Finding a target volume per atom among crystals of three elements

Using PET-OMat-S in UPET 0.3.1, we calculate the volume per atom of 10 crystals of three elements one by one until one reaches 11.4 Å³, within 0.7 Å³.

The table below lists each candidate with its mean atomic mass, which is known in advance.

```
candidate         structure  mean atomic mass (u)
Sc2AlN3                C2/c                 26.49
MgV2O4                 Imma                 27.17
ScOF                   R-3m                 26.65
TiClF3     cubic perovskite                 28.06
Zn3TeS2                P3m1                 64.64
InAgSe2               P-4m2                 95.16
ScGa2N3                Immm                 37.74
Al4GaIn3                 Pm                 65.26
Co5CuSn2               Pmm2                 74.45
Ba3Cd2As4              C2/m                104.06
```

Earlier data on crystals of three elements show a tendency that helps here. Those with a higher mean atomic mass mostly also have a larger volume per atom, and the next candidate is chosen accordingly. For Co5CuSn2, the first candidate, the calculated volume per atom is 13.2 Å³. The value is too high. A lower mean atomic mass should help, so Al4GaIn3 (65.26 u) is next. Its result is 21.2 Å³. With Al4GaIn3 the value moved away from the target. The mean atomic mass is a useful guide but not a complete one, so we continue. Since the result lies above the target, we turn to a crystal with a lower mean atomic mass. This is TiClF3, at 28.06 u, and it gives 12.8 Å³. Since the result lies above the target, we turn to a crystal with a lower mean atomic mass. This is Sc2AlN3, at 26.49 u, and it gives 10.6 Å³. The result falls short, and the next choice is MgV2O4, whose mean atomic mass of 27.17 u is higher. It yields 11.2 Å³. The search ends with this crystal, after five runs.